### Determination of the strain along [0001] under uniaxial stress that yields a prescribed band gap in KNbS3 (R3m)

At which strain along [0001] under uniaxial stress does the band gap of KNbS3 (R3m) come to 1.418 eV, within 0.005 eV? This is determined below with HSE06@PBE in GPAW. The geometries used here had been obtained beforehand by relaxation with PBE. The settings considered here are restricted to -1.5, -0.75, 0, +0.75 and +1.5 %.

The first run, at +1.5 %, yields 1.487 eV. Since the result at the outermost setting already exceeded the target, only settings on one side were left. The calculation was then repeated with 0 %, which gave 1.450 eV.

A linear estimate from the last two runs places the target near -1.30 %. The closest setting available is -1.5 %, and it yields 1.388 eV. A straight line through the last two runs reaches the target at about -0.77 %. The nearest available setting, -0.75 %, gives 1.419 eV. The result is therefore sufficiently close to the target of 1.418 eV, and no further runs were needed.